Which of 12 crystals that contain germanium has a bulk modulus of 38.84 GPa, within 6.00 GPa? The bulk modulus is calculated for one candidate at a time. The calculations use PET-OMAD-S in UPET. Earlier calculations give the mean nearest-neighbour distance of each candidate. The table lists them.

| candidate | structure | mean nearest-neighbour distance (Å) |
|---|---|---|
| GeSn2Pb4C | P-4m2 | 2.655 |
| Ge2SeS | P4/mmm | 2.727 |
| Sr5Ge3H | I4/mcm | 2.682 |
| NbWSi3Ge | Amm2 | 2.645 |
| TaGaGeC | R3m | 2.128 |
| Si2GeSn3N8 | Pm | 1.842 |
| PdGe | Pnma | 2.486 |
| GeBiTe2 | R-3m | 3.013 |
| Zr2SiGe3N8 | Cm | 1.936 |
| Si7Ge8Sn | P-4m2 | 2.416 |
| Mg3SiGe2N6 | P31m | 1.822 |
| SiGe7Sn4 | P3m1 | 2.543 |

Earlier results for crystals that contain germanium show a trend. Those with a larger mean nearest-neighbour distance mostly have a lower bulk modulus. This guides the choice.

The first candidate is Si7Ge8Sn. Its bulk modulus comes out at 71.68 GPa. The value is too high. The next crystal, GeSn2Pb4C, has a larger mean nearest-neighbour distance: 2.655 Å. It gives 42.30 GPa. This crystal meets the target of 38.84 GPa. The search is complete.